The search concerns 12 crystals of three elements, and the goal is a band gap of 2.35 eV, within 0.20 eV. With r2SCAN+rVV10 in VASP 6.6.1, the candidates are calculated one at a time. Relaxation of the crystal structures had been carried out with PBE before the present calculations. Already available for all candidates is the mean atomic mass, listed in the following table.

| candidate | structure | mean atomic mass (u) |
|---|---|---|
| MnGeO3 | R-3 | 35 |
| TaSbO5 | Pm | 55 |
| SiSn3S8 | C2 | 53 |
| YAl3N4 | Cmmm | 28 |
| TaNbN2 | P-3m1 | 75 |
| YGaN2 | P-4m2 | 47 |
| La5YO9 | P3m1 | 62 |
| GeSn2C | P-4m2 | 81 |
| HfSi5N8 | R-3m | 31 |
| Al2GaAs3 | Cmcm | 58 |
| Mg3ZnO4 | Cmmm | 25 |
| AlInO3 | Cc | 38 |

Previous results for crystals of three elements indicate that a higher mean atomic mass mostly comes with a smaller band gap. Candidates are chosen with this in mind.

For MnGeO3, the first candidate, the calculation gives 1.74 eV. Being too low, the value points to a lower mean atomic mass. Accordingly, Mg3ZnO4 (25 u) is calculated next, giving 3.88 eV. Drawing a straight line through the last two points, one expects the target at a mean atomic mass of roughly 32 u. The nearest remaining crystal is HfSi5N8, with 31 u, which yields 2.43 eV. The crystal sought is therefore this one, found within the tolerance of the target after three runs.